The task is to find a crystal among 9 crystals of four elements whose band gap is 6.37 eV. A deviation of 0.20 eV is allowed. We calculate one candidate after another with HSE06 in VASP. The crystal structures were relaxed beforehand with LDA. Each candidate comes with a known mean atomic mass. Here are the values.

| candidate | structure | mean atomic mass (u) |
|---|---|---|
| LuSc2AlO6 | R3 | 38.79 |
| Ga3In2BSb6 | P3m1 | 98.35 |
| ZrHf2Pb3O9 | P4/mmm | 80.92 |
| Ba2SrTi3O9 | P4mm | 43.32 |
| Ba2TiSnO6 | Fm-3m | 53.72 |
| Ba2ZrTiO6 | Fm-3m | 50.97 |
| BaCaPt3O8 | R3m | 68.51 |
| La2ScAlO6 | R-3 | 44.58 |
| ZnHgTeS | P3m1 | 106.41 |

For crystals of four elements, earlier results link two properties. A higher mean atomic mass mostly comes with a smaller band gap. We pick candidates with this in mind.

First comes Ba2SrTi3O9. The calculated band gap is 3.32 eV.

The result is below the target. The next candidate should have a lower mean atomic mass. We take LuSc2AlO6, whose mean atomic mass is 38.79 u. It gives 6.51 eV.

This crystal meets the tolerance. The search ends after two runs.